This search sought the share of O replaced by F giving Ta2O5 (Cmmm) a lattice parameter a of 4.003 Å, within 0.009 Å. All runs used MACE-MPA-0 with MACE 0.3.16. Runs were possible only at 0, 5, 10 and 20 %.

At 5 %, the first run gave 3.945 Å. One run below the target left the direction open, so the next was made at 0 %. It gave 3.895 Å. A straight line through the last two runs reached the target at about 10.8 %. The nearest available setting, 10 %, gave 4.005 Å. As this lay within the tolerance, the search stopped here, having used three runs.